We ask at which pressure the maximum zone-centre phonon frequency without LO shift of KF (rock salt) reaches 309.94 cm⁻¹, within 6.00 cm⁻¹, and answer with PBEsol calculations in VASP. Runs are available at 0, 5, 10 and 15 GPa and at no other setting.

The first run, at 0 GPa, gives 183.40 cm⁻¹. With the first run at an end setting already too low, the search continues in the one direction left open. It tries 5 GPa and obtains 238.83 cm⁻¹. A straight line through the two latest points meets the target near 11.4 GPa. At 10 GPa, the closest available setting, we obtain 278.46 cm⁻¹. The linear estimate from the last two runs points to about 14.0 GPa, so we run at 15 GPa, the closest available setting. It yields 310.48 cm⁻¹. The value is close enough to the target, so the search concludes after four runs.